**Matching a target elastic constant C11 among crystals that contain molybdenum**

The search covers 9 crystals that contain molybdenum. The goal is an elastic constant C11 of 369.48 GPa, within 10.00 GPa. Each candidate is calculated in turn with PET-OMat-S in UPET. The table below gives the formation energy of each candidate, taken from earlier calculations.

```
candidate	structure	formation energy (eV/atom)
TiNiWMo	F-43m	-0.053
TiCo8Mo3	P3m1	-0.055
Zr2WMo3N6	P3m1	-0.704
Cr2Mo2CN3	P3m1	-0.409
Ni2Mo3Si10	I4/mmm	-0.214
Ga7Mo	Fm-3m	0.097
HfMoSi	half-Heusler	0.380
RuMoN2	P-3m1	0.044
Pt4Mo	I4/m	-0.297
```

For crystals that contain molybdenum, earlier results link formation energy and elastic constant C11. A higher formation energy usually comes with a lower elastic constant C11. The next candidate is chosen on this basis. The search starts with Cr2Mo2CN3, whose elastic constant C11 is 528.81 GPa. Since this exceeds the target, the search moves to a higher formation energy. TiNiWMo has -0.053 eV/atom and gives 245.48 GPa. Joining the last two results with a straight line gives a target formation energy of about -0.209 eV/atom. Next is Ni2Mo3Si10, the closest left at -0.214 eV/atom. It gives 253.12 GPa. The result is below the target, so a crystal with a lower formation energy comes next. This is Pt4Mo, with -0.297 eV/atom. Its result is 366.65 GPa. This is the crystal sought. The search took four runs.